To find which of 15 crystals that contain sulfur has a minimum direct gap within 0.100 eV of 2.699 eV, I calculated the candidates in turn with r2SCAN, using GPAW. I already had the formation energy of every candidate from previous calculations, listed below.

```
candidate          structure  formation energy (eV/atom)
ZnBe5Cd3Hg3S12          P31m                     −0.7359
LiSbS2                  P3m1                     −0.6816
Na2S            antifluorite                     −1.2836
Sc2BeP2S               P-6m2                     −1.1483
Li3PS4                 I-42m                     −1.0780
KInS2                   R-3m                     −1.1546
CdCu2SnS4              I-42m                     −0.5477
Na2SrSiS4              I-42m                     −1.4973
Cd5SeS4                   Cm                     −0.8041
CsAu3S2                P-3m1                     −0.5674
Zn3Cd3TeS5              P3m1                     −0.8040
NbCu3Se2S2              Cmm2                     −0.6818
In2Cu2SeS3                C2                     −0.6327
Al2HgS4                  I-4                     −1.0216
Pb4TeSeS2              I-4m2                     −0.5920
```

The choice was guided by earlier results on crystals that contain sulfur: those with a higher formation energy mostly have a smaller minimum direct gap.

1. I began with Na2S and found a minimum direct gap of 3.057 eV.
2. The result exceeded the target, and a candidate with a higher formation energy was chosen, Sc2BeP2S at −1.1483 eV/atom. This gave 1.475 eV.
3. The last two points, on a straight line, suggest a formation energy of about −1.2530 eV/atom. Among those left, KInS2 is nearest with −1.1546 eV/atom. It came out at 2.667 eV.

That makes this the crystal I was after, matching 2.699 eV closely enough.